Finding the pressure that gives LaNi2Sn2 (I4/mmm) its wanted volume per atom

For LaNi2Sn2 (I4/mmm), we search for the pressure that brings the volume per atom to 20.4 Å³, within 0.1 Å³. Each run uses MACE-MPA-0 in MACE. The available runs use 0, 2, 4 and 8 GPa, and nothing lies in between.

A first run at 8 GPa returns 19.7 Å³. So far the value is too low. We know that pressure lowers the volume per atom. This points to 2 GPa as the next setting, and it yields 20.8 Å³.

From a straight line through the last two points, the target lies at about 4.2 GPa. The nearest setting, 4 GPa, gives 20.4 Å³. With this value inside the tolerance, no further run is needed.